### Finding the biaxial strain in the (001) plane that gives TaNb3C2N2 (Pmm2) a chosen mean nearest-neighbour distance

At which biaxial strain in the (001) plane does the mean nearest-neighbour distance of TaNb3C2N2 (Pmm2) reach 2.285 Å, within 0.001 Å? BLYP calculations in SIESTA answer this. The set of possible settings consists of 0, +0.5, +1 and +1.5 % and nothing in between.

A first run at 0 % returns 2.276 Å.

The current result is too low. We use the fact that stretching a crystal usually moves its atoms apart and choose +0.5 % as the next setting. This run gives 2.281 Å.

The last two runs, joined by a straight line, reach the target near +0.90 %. The run at +1 %, the nearest setting, returns 2.285 Å.

We accept this result, since it falls within the tolerance around the target 2.285 Å. The search ends after three runs.